For MgS (rock salt), the strain along [110] under uniaxial stress required to bring the Young's modulus to 139.72 GPa, within 0.70 GPa, was established by a series of PBEsol calculations with Quantum ESPRESSO 7.5. The available settings are restricted to -3, -1.5, 0, +1.5 and +3 %.

A value of 133.66 GPa resulted from the initial run at 0 %.

A second run at -1.5 % was made to determine the direction, since the first value was too low. It yielded 136.96 GPa.

A linear estimate from the previous two runs suggests -2.8 %. Accordingly, -3 % was chosen as the nearest available setting, yielding 140.19 GPa.

With this value, the target is reproduced within the tolerance, and the search was terminated.